Which of 14 crystals that contain zinc has a mean nearest-neighbour distance of 2.6789 Å, within 0.0300 Å? The mean nearest-neighbour distance is calculated for one candidate at a time with SevenNet-0 in SevenNet. For each candidate the mean atomic mass is known beforehand:

```
candidate	structure	mean atomic mass (u)
ZnSiO3	Pnma	28.29
Sc2Zn2O5	P6_3/mmc	33.41
ZnHg2Te3	P3m1	141.56
Zn2CuO3	P3m1	40.38
MgZnSe2	R3m	61.91
ZnCdSiGeO6	R3	37.45
ZnTe	P6_422	96.49
MgZn3Cd2O6	C222	45.10
Li4Zn2SiGeO8	Pm	24.20
Zn2Sn2SbAsP2	P1	78.35
Mg2ZnCdTeSO2	Pm	52.26
ZnAsS	Pnma	57.45
Zn2Ga2O5	P6_3/mmc	38.91
Ti2ZnCdO6	R3	36.95
```

Candidates are selected according to a trend among crystals that contain zinc: earlier results show that a higher mean atomic mass mostly goes with a larger mean nearest-neighbour distance.

Ti2ZnCdO6 is taken first and gives 1.9404 Å.

To raise the result, ZnTe, with a higher mean atomic mass of 96.49 u, is calculated next: 2.7198 Å.

The value is too high. Zn2Sn2SbAsP2 is calculated next, because its mean atomic mass of 78.35 u is lower. The result is 2.4812 Å.

The results so far and the search rule place the sought crystal at a mean atomic mass between 78.35 u and 96.49 u, but none of the remaining candidates falls in this range. The closest result, 2.7198 Å, was obtained for ZnTe.